Calculations with PBE+U in VASP, one candidate at a time, are used to find which of 13 crystals of three elements has a volume per atom of 23.1 Å³, allowing 0.5 Å³. The following table gives the known mean atomic mass for every candidate.

<table>
<tr><th>candidate</th><th>mean atomic mass (u)</th></tr>
<tr><td>VTl5F8 (R-3m)</td><td>87.49</td></tr>
<tr><td>Rb6Cr2O7 (P2_1/c)</td><td>48.59</td></tr>
<tr><td>Eu12Rh6Pb (Im-3)</td><td>139.38</td></tr>
<tr><td>Cs2Co3O4 (C2/c)</td><td>56.29</td></tr>
<tr><td>TlNiO3 (Pnma)</td><td>62.21</td></tr>
<tr><td>Ca2Ni3O5 (Immm)</td><td>33.62</td></tr>
<tr><td>EuAl2Ge (Pnma)</td><td>69.64</td></tr>
<tr><td>Ni2Se3O8 (C2/c)</td><td>37.10</td></tr>
<tr><td>CrFeO3 (R-3)</td><td>31.17</td></tr>
<tr><td>Gd2NiB10 (Pbam)</td><td>37.02</td></tr>
<tr><td>Mn3P2O10 (P2_1/c)</td><td>25.78</td></tr>
<tr><td>Na3CrF6 (P2_1/c)</td><td>23.50</td></tr>
<tr><td>GdIrC4 (Pbam)</td><td>66.25</td></tr>
</table>

Among crystals of three elements, the mean atomic mass and the volume per atom tend to rise together in earlier results, so a higher mean atomic mass points to a larger volume per atom. This helps decide where to look. First in line is Rb6Cr2O7, with a calculated volume per atom of 21.5 Å³. That is too low, so the next candidate should have a higher mean atomic mass: Cs2Co3O4, with 56.29 u. It gives 17.3 Å³. Against expectation, Cs2Co3O4 takes the value away from the target. The mean atomic mass alone cannot decide the matter, and the search goes on. Since the value is below the target, the search moves to a crystal with a higher mean atomic mass, namely VTl5F8 (87.49 u), which gives 23.2 Å³. That falls inside the tolerance, so this is the crystal the search set out to find.